We look for a crystal with a minimum direct gap of 3.923 eV, within 0.100 eV, among 15 crystals that contain silver. Candidates are calculated one at a time with PBE0@PBE, using GPAW. The structures used here come from an earlier relaxation with PBEsol. Below is a table of the candidates and their known mean atomic mass.

| candidate | mean atomic mass (u) |
|---|---|
| AlAgPt3O8 (R3m) | 65.2 |
| Na2LuAgI6 (Fm-3m) | 109.0 |
| InAgPt3O8 (R3m) | 72.0 |
| NaAgH2O2 (P2_12_12) | 27.5 |
| MgAg6Cl8 (Fm-3m) | 63.7 |
| Li2AgF3 (P-3m1) | 29.8 |
| YAgTe2 (P-42_1m) | 113.0 |
| Cs2YAgCl6 (Fm-3m) | 67.5 |
| Cs2AgSbF6 (Fm-3m) | 60.9 |
| Li5AgSO2 (P4/mmm) | 23.0 |
| AgInTe2 (I-42d) | 119.5 |
| MgAgBO3 (P6_3/mmc) | 31.8 |
| Cs2InAgCl6 (Fm-3m) | 70.1 |
| Ag2AuI3 (Cmcm) | 132.2 |
| NaAgBr2 (R-3m) | 72.7 |

Earlier results for crystals that contain silver show that those with a higher mean atomic mass mostly have a smaller minimum direct gap. This guides the choice of candidates.

The first candidate is NaAgH2O2, and its minimum direct gap comes out at 4.042 eV.

Since the value is too high, the next choice is MgAgBO3, with a higher mean atomic mass of 31.8 u. The result is 3.889 eV.

This is the crystal the search was looking for.